The pressure at which NaN3 (R-3m) reaches a target density

Calculations with r2SCAN in VASP locate the pressure at which the density of NaN3 (R-3m) comes to 1.903 g/cm³, accepting a deviation of 0.020 g/cm³. We compute this quantity only at 0, 1.5, 3 and 6 GPa.

The first run, at 1.5 GPa, gives 1.998 g/cm³. Because pressure raises the density and the present value is too high, we choose 0 GPa as the next setting. It gives 1.903 g/cm³. The result meets the tolerance, and no further runs are needed.